To find a transverse speed of sound of 1.669 km/s, within 0.040 km/s, among 16 crystals that contain tellurium, we calculate the transverse speed of sound of single candidates in turn, with PBEsol in the unnamed code. Before any calculation, we already know the mean atomic mass of each candidate, as listed below.

```
candidate           mean atomic mass (u)
Zn2AlAgTe4 (I-42m)                  97.0
MgZn5Te6 (Pmm2)                     93.1
Mg8TeSe4S3 (R-3m)                   45.9
MgCdHg3Te5 (Imm2)                  137.6
Ge6Te2Se3S (Cm)                     80.0
Zn2TeSe (R3m)                       84.3
NaMg2AlTe4 (I-42m)                  76.1
MgHgTe2 (R3m)                      120.0
ZnCd4Te4Se (I-4m2)                 110.4
MgCd5Te3Se3 (P3m1)                 100.5
Sn3TeSe2 (C2/c)                    106.9
Ga4GeSb2Te (I-42m)                  90.3
CdAg2SiTe4 (I-42m)                 108.3
ZnCd3HgTe5 (Cm)                    124.1
Li2ZnGeTe2Se2 (P1)                  70.6
ZnAg2GeTe2Se2 (P1)                  95.9
```

For crystals that contain tellurium, earlier results suggest that mean atomic mass and transverse speed of sound mostly move in opposite directions. A candidate with a higher mean atomic mass is therefore likely to have a lower transverse speed of sound, and we choose accordingly.

The search opens with Zn2TeSe. Its transverse speed of sound is 2.155 km/s. The value lies above the target. Moving to a higher mean atomic mass, we calculate Sn3TeSe2, whose mean atomic mass is 106.9 u, and get 2.168 km/s. The result for Sn3TeSe2 moved away from the target, against the rule of thumb, so the mean atomic mass is not all that counts. We continue the search. Since we are above the target, we choose a crystal with a higher mean atomic mass. ZnCd3HgTe5, at 124.1 u, gives 1.578 km/s. A linear estimate from the last two results points to a mean atomic mass of about 121.4 u. Of those left, MgHgTe2 is nearest at 120.0 u. It gives 1.463 km/s. The value for MgHgTe2 lies further from the target, which the rule of thumb did not predict. So the mean atomic mass is not all that matters, and we go on. We fall short of the target, so the next candidate is ZnCd4Te4Se, with a lower mean atomic mass of 110.4 u. Its result is 1.646 km/s. This is our crystal: ZnCd4Te4Se gives 1.646 km/s, which meets the target of 1.669 km/s. The search took five runs.